This record addresses the following question: at which strain along [001] under uniaxial stress does the transverse strain of TiVSi3Ge (C2) reach -0.166 %, within 0.030 %? The answer is determined by calculations with PET-MAD-S 1.6 in UPET 0.3.1. Calculations are available only at the following settings: -1.6, -0.8, +0.8 and +1.6 %.

The first run, at +1.6 %, gives -0.332 %. As a crystal that is stretched in one direction usually shrinks across it, and the value obtained so far was too low, the search continued with +0.8 %. The result was -0.168 %. The result is close enough to -0.166 %, so no further runs are needed. The search took two runs.